One at a time, 9 crystals that contain yttrium are calculated with MACE-MPA-0 in MACE until one gives a bulk modulus of 84.45 GPa within 4.00 GPa.

Earlier calculations give the volume per atom of each candidate, as listed below.

```
candidate,volume per atom (Å³)
YSc3In2P5N (C2/m),19.1
YSc3In2P6 (C2/m),20.5
YNbN2 (P3m1),12.4
Y3Zn2Au (P4/mmm),23.1
Y2TaNbO8 (C2),12.8
LuYO3 (P3m1),13.3
LuYBiP (R3m),25.9
YGaO3 (P6_3/mmc),12.8
CaY2CrO6 (R-3),13.1
```

Earlier results for crystals that contain yttrium indicate that those with a larger volume per atom mostly have a lower bulk modulus, which is used to guide the search.

First in line is Y2TaNbO8, with a bulk modulus of 141.24 GPa.

Next is YSc3In2P5N, whose volume per atom of 19.1 Å³ is larger. Its result is 82.46 GPa.

Since this agrees with the target of 84.45 GPa, the search ends with this crystal.